Goal: find the biaxial strain in the (0001) plane at which the density of HfSe2 (CdI2 type) reaches 7.373 g/cm³, within 0.040 g/cm³. We run PBE+D3(BJ) calculations in GPAW. We can run the calculations only at -3, -1.5, 0, +1.5 and +3 %.

Starting point 0 %. Result: 7.704 g/cm³. The current value is too high. Because stretching a crystal usually lowers its density, the search continues with +3 % and gets 7.355 g/cm³. The result falls within the tolerance, and the search ends.